For Ga2O3 (C2/m), the strain along [100] under uniaxial stress that gives a band gap of 1.887 eV within 0.007 eV is determined with PBE, using CP2K. Runs are possible only at the following settings: -2, -1, 0, +1 and +2 %.

A first run is made at -2 % and gives 1.979 eV.

0 % was chosen next and gave 1.921 eV. It was selected because the first run, made at an extreme setting, gave a value that was too high, which leaves only the settings on one side.

A straight-line estimate through the last two points gives about +1.2 %. The nearest available setting is +1 %, and it yields 1.891 eV.

The target of 1.887 eV is thereby met within the tolerance. No further runs are needed.

The table below lists every run described above, in the order performed.

```json
[
  {"strain (%)": -2, "band gap (eV)": 1.979},
  {"strain (%)": 0, "band gap (eV)": 1.921},
  {"strain (%)": 1, "band gap (eV)": 1.891}
]
```